For 13 crystals that contain germanium, an effective hole mass of 1.146 mₑ is sought, within 0.040 mₑ. One candidate at a time is calculated, using LDA in CP2K 2026.2. A separate method, rev-vdW-DF2, was used earlier to relax the structures.

The minimum direct gap of each candidate is known from earlier calculations. The values are listed below.

| candidate | structure | minimum direct gap (eV) |
|---|---|---|
| GeO | Cmc2_1 | 2.146 |
| GeSnO2 | Cm | 1.741 |
| ScGe2SbTe5 | P3m1 | 0.380 |
| MgGeO2 | P4/nmm | 2.110 |
| Sc2Ge2Te5 | P-3m1 | 0.750 |
| Ge7SnSe8 | Cm | 0.758 |
| Ge8Te4Se3S | Pm | 0.382 |
| GeSnO2 | Aem2 | 2.022 |
| MgGeO2 | C2/m | 2.462 |
| Ge4Se3S | Pmc2_1 | 0.894 |
| ScGe2SbSe5 | P3m1 | 0.629 |
| GeSb2Te2S2 | R3m | 0.647 |
| ScGe2SbS5 | P3m1 | 0.783 |

It has been found for crystals that contain germanium that, where the minimum direct gap is larger, the effective hole mass is mostly larger as well. This guides the search.

The search begins with Sc2Ge2Te5. It gives 0.639 mₑ. The result is too low. A larger minimum direct gap is therefore sought. GeSnO2 (Cm) is chosen (1.741 eV), and it gives 1.047 mₑ. From a straight line through the last two results, about 1.981 eV is expected for the minimum direct gap. GeSnO2 (Aem2) is nearest among those left, with 2.022 eV. It gives 1.050 mₑ. Too low a value is found. Next comes GeO, whose minimum direct gap is larger, at 2.146 eV. The result is 1.140 mₑ. The crystal sought has therefore been found.